The question is which of 12 crystals that contain germanium has a Young's modulus of 39.34 GPa, within 8.00 GPa. The Young's modulus is calculated for one candidate at a time with PET-MAD-S 1.6 in UPET. Listed below is the volume per atom of every candidate, as obtained in earlier calculations.

| candidate | volume per atom (Å³) |
|---|---|
| Pd4SiGe3 (Pm) | 15.866 |
| Ge2Pb2TeSe3 (Cm) | 29.625 |
| TaNb2Ge6 (C222) | 16.069 |
| MgGa2GeN4 (Pmm2) | 11.642 |
| Si4GeC (Imm2) | 16.684 |
| Cs2GeSnCl6 (P4/mmm) | 32.050 |
| TaSi3Ge3C (Cm) | 18.873 |
| HfTi3Si2Ge2 (Pm) | 15.968 |
| Si3Ge (P3m1) | 20.773 |
| Ge4Te3Se (Cm) | 26.973 |
| GeSn (P-3m1) | 29.465 |
| Li2GeN2 (I4/mmm) | 14.637 |

The choice draws on earlier results for crystals that contain germanium: those with a larger volume per atom mostly show a lower Young's modulus. A first calculation, for Pd4SiGe3, yields a Young's modulus of 136.03 GPa. This is too high, so a crystal with a larger volume per atom is next: Si3Ge, with 20.773 Å³. It gives 132.15 GPa. The value lies above the target, so the search turns to a larger volume per atom and takes GeSn, at 29.465 Å³. This gives 56.13 GPa. A straight line through the last two results puts the target at a volume per atom of about 31.385 Å³. Of those left, Cs2GeSnCl6 comes nearest (32.050 Å³), and it gives 32.84 GPa. Its value matches the target of 39.34 GPa within the tolerance, so the search ends here.